The task is to find the share of Ga replaced by In that puts the maximum zone-centre vibration frequency of AlGa4As4P (Imm2) at 348.6 cm⁻¹, with a tolerance of 2.0 cm⁻¹. We calculate with PET-OMat-S, using UPET. The available settings are 25, 50, 75 and 100 %. There are no runs at any other setting.

At 50 %, the result is 370.4 cm⁻¹. Too high, and one run alone gives no direction. At 100 % the result is 349.7 cm⁻¹. So 100 % is the answer, with 349.7 cm⁻¹. We needed two runs.